At which biaxial strain in the (0001) plane does the strain normal to the plane of HfSn4Se10 (P-3m1) come to −0.72 %, within 0.20 %? This was determined from SevenNet-l3i5+D3(BJ) calculations in SevenNet 0.13.0. Within this study, runs can be made at -1.5, -0.75, +0.75 and +1.5 % and at no other setting.

We started at +1.5 %, which gives −1.69 %.

At this stage the result was too low. It is known that a crystal that is stretched in a plane usually gets thinner across it, so −0.75 % was chosen next, giving 0.77 %.

From a straight line through the two most recent points, the target lies at roughly +0.61 %. At +0.75 %, the closest setting available, we obtain −0.83 %.

The result agrees with the target of −0.72 % within the tolerance, so the search stopped here.